This search looks for the biaxial strain in the (0001) plane at which the strain normal to the plane of GaInAsP (R3m) comes to -0.29 %, to within 0.05 %. PET-OMat-S calculations, run in UPET. The available settings are -1, -0.5, +0.5 and +1 %, and no others can be run.

First run at -1 % gives 0.50 %. As a crystal that is stretched in a plane usually gets thinner across it, a value that is too high calls for a step toward +0.5 %. That run gives -0.26 %. The target is met within tolerance after two runs. No further runs.